## A crystal with a chosen mean nearest-neighbour distance among crystals that contain lead

The task is to find which of 12 crystals that contain lead has a mean nearest-neighbour distance of 1.9169 Å, within 0.0500 Å. The mean nearest-neighbour distance is calculated for one candidate at a time, with PET-OMAD-S in UPET 0.3.1. Known values of the mean atomic mass for the candidates are these.

```
candidate,mean atomic mass (u)
GePbO4 (I4_1md),57.30
Pb5Se3S2 (C2/m),133.70
Ta2PbO6 (Pnma),73.90
Pb3Sb (Pm),185.84
Pb2TeS (C2/m),143.51
SnPbO3 (cubic perovskite),74.78
Nb3Pb (Cu3Au type),121.48
PbTe (Cmcm),167.40
Pb2HN (R-3m),107.35
Si3Ge6Sn2Pb (Cm),80.39
Ge2SnPb (Pmm2),117.79
CdPb2SeS2 (I4/mmm),111.65
```

Among crystals that contain lead, a higher mean atomic mass mostly goes with a larger mean nearest-neighbour distance. Earlier results show this. The choice of candidate follows from it.

The opening candidate is Pb2HN, with a result of 2.5514 Å. That is too high. The next candidate has a lower mean atomic mass. It is GePbO4, with a mean atomic mass of 57.30 u. It gives 1.9219 Å. That is the crystal looked for. No further candidates are needed.